A crystal with a chosen band gap among crystals of three elements

Candidates from a set of 9 crystals of three elements are calculated one at a time with G0W0@PBEsol in VASP, until one shows a band gap of 1.356 eV within 0.030 eV. A relaxation with rVV10 provides the crystal structures used here.

The table below lists the mean atomic mass of each candidate, which is known beforehand.

| candidate | structure | mean atomic mass (u) |
|---|---|---|
| Sn2SeS | Pmc2_1 | 87.1 |
| Ge2Sb2Te5 | P-3m1 | 114.1 |
| Ge2SeS | Pmc2_1 | 64.1 |
| Ge4Se3S | Pm | 69.9 |
| Ga4TeSe3 | Pm | 80.4 |
| AlBP2 | P-6m2 | 24.9 |
| W2Te3Se | P3m1 | 138.2 |
| PTeS2 | P1 | 55.7 |
| GePbSe2 | Pmc2_1 | 109.4 |

We rely on earlier results for crystals of three elements, in which a higher mean atomic mass mostly accompanies a smaller band gap, to select among the candidates.

A first calculation for Ga4TeSe3 gives 1.024 eV. Being below the target, this points to a crystal with a lower mean atomic mass, and PTeS2, at 55.7 u, yields 1.677 eV. The last two results place the target at a mean atomic mass of about 67.8 u on a straight line. Nearest among the remaining crystals is Ge4Se3S (69.9 u), which gave 1.337 eV. This crystal therefore matches the target of 1.356 eV, and the search stops after three runs.